## Target volume per atom of Si2Ge9Sn (P3m1) by varying the biaxial strain in the (0001) plane

Using GPAW 26.7.0 and PBEsol, we sought the biaxial strain in the (0001) plane at which the volume per atom of Si2Ge9Sn (P3m1) comes to 22.82 Å³, with a tolerance of 0.09 Å³. The calculations are limited to -2.4, -1.2, 0, +1.2 and +2.4 %.

At 0 %, the starting value is 23.26 Å³. With the value too high and given that stretching a crystal usually gives it more volume, the search continues at -1.2 %: 22.84 Å³. That matches 22.82 Å³ within tolerance, so the search stops here, after two runs.